Candidates from 11 crystals of two elements are calculated one by one with rev-vdW-DF2 in CP2K until one has an elastic constant C44 of 158.50 GPa within 8.00 GPa.

Previously calculated mean nearest-neighbour distances of the candidates are given in the table below.

| candidate | structure | mean nearest-neighbour distance (Å) |
|---|---|---|
| ZrC | rock salt | 2.3447 |
| ScCu | CsCl type | 2.8026 |
| Li3Y | Fm-3m | 3.1232 |
| AlN | rock salt | 2.0330 |
| GaN | rock salt | 2.1384 |
| GaAs | zinc blende | 2.4916 |
| InN | rock salt | 2.3594 |
| TiSe2 | CdI2 type | 2.5624 |
| Au3N | ReO3 type | 2.1478 |
| HfRu | CsCl type | 2.7981 |
| CaO | rock salt | 2.4102 |

For crystals of two elements, earlier results indicate that the elastic constant C44 is mostly lower where the mean nearest-neighbour distance is larger. This guides the choice.

1. The first candidate, TiSe2, gives 15.54 GPa.
2. Being too low, the result calls for a smaller mean nearest-neighbour distance. AlN, with 2.0330 Å, gives 316.39 GPa.
3. From the last two results, a straight line suggests a mean nearest-neighbour distance of about 2.3108 Å. ZrC, with 2.3447 Å, is nearest among the rest and gives 155.29 GPa.

This is the crystal sought, and the search ends.